Among 8 crystals of space group P6/mmm that contain silicon, a crystal with a density of states near the Fermi level of 0.571 states/eV per atom is sought, with a tolerance of 0.007 states/eV per atom. Each candidate is calculated in turn, using r2SCAN in the unnamed code.

The candidates are listed below together with their volume per atom. Each value is taken from earlier calculations.

| candidate | volume per atom (Å³) |
|---|---|
| ThRu3Si2 | 16.36 |
| WSi2 | 13.73 |
| BaSi2 | 25.04 |
| LaIr3Si2 | 16.80 |
| SrSi2 | 22.71 |
| HfSi2 | 16.16 |
| YSi2 | 19.12 |
| ThSi2 | 20.41 |

Earlier results for crystals of space group P6/mmm that contain silicon show that those with a larger volume per atom mostly have a higher density of states near the Fermi level. This guides the choice of candidates.

Beginning with HfSi2, the calculated density of states near the Fermi level is 0.492 states/eV per atom.

A result that is too low calls for a larger volume per atom. The candidate YSi2 has 19.12 Å³. It yields 0.573 states/eV per atom.

With this result, the target of 0.571 states/eV per atom is met within the tolerance. The crystal sought has thus been found.